Among 14 crystals of four elements, we searched for one with an effective electron mass of 0.15 mₑ, within 0.03 mₑ, calculating one candidate at a time with CP2K at the PBE level. The band gap of each candidate is known from earlier calculations and is listed in the following table.

```
candidate,structure,band gap (eV)
CaTi2ZnO6,P4/mmm,0.81
TiGe2SnO8,Cmmm,1.45
LiZn3SbO6,R-3c,1.15
HfCd2SiO6,Cm,1.86
LaYCu2O4,C2/m,2.62
Lu2SiGeO7,Pm,3.97
La2Al3BiO9,Cmmm,2.79
B3BiSbAs,P3m1,0.41
NaLaZr2O6,Cm,3.44
ZrHfTi2O8,P-1,2.08
LaLuAl2O6,Imm2,4.53
Al4SbAsP2,R3m,0.45
Lu2YAl3O9,Cmmm,3.01
HfSi2GeO8,Cmm2,2.26
```

Among crystals of four elements, a larger band gap has mostly gone with a larger effective electron mass in earlier results, and the choice of candidates is guided by this. The search starts with HfCd2SiO6, which yields an effective electron mass of 0.31 mₑ. With the result above the target, we turned to LiZn3SbO6, whose band gap of 1.15 eV is smaller, and found 0.20 mₑ. On a linear estimate, the target should be met at a band gap near 0.83 eV. CaTi2ZnO6, with a band gap of 0.81 eV, is the nearest of the remaining crystals and gives 0.39 mₑ. Contrary to the rule of thumb, the result for CaTi2ZnO6 moved away from the target, which shows that the band gap alone does not determine the outcome. As the result is too high, B3BiSbAs was taken next because of its smaller band gap, 0.41 eV, and it gives 0.16 mₑ. Since this lies within the tolerance, this crystal is the one that was looked for, and four runs were needed in all.